## Mean nearest-neighbour distance of ZrVCN (P3m1) as a function of biaxial strain in the (0001) plane

At which biaxial strain in the (0001) plane does the mean nearest-neighbour distance of ZrVCN (P3m1) come to 2.1725 Å, within 0.0009 Å? Runs with PBEsol in VASP 6.6.1 were made to find out. The set of settings was fixed in advance at 0, +0.5, +1 and +1.5 %, so runs could be made at these values only.

The first run, at 0 %, gave 2.1543 Å.
The result up to this point was too low, and stretching a crystal usually moves its atoms apart. The search therefore went on with +1 %, which gave 2.1663 Å.
From the last two runs, a linear estimate pointed to about +1.52 %. At +1.5 %, the nearest setting available, the result was 2.1724 Å.
The value lay within the tolerance, which ended the search.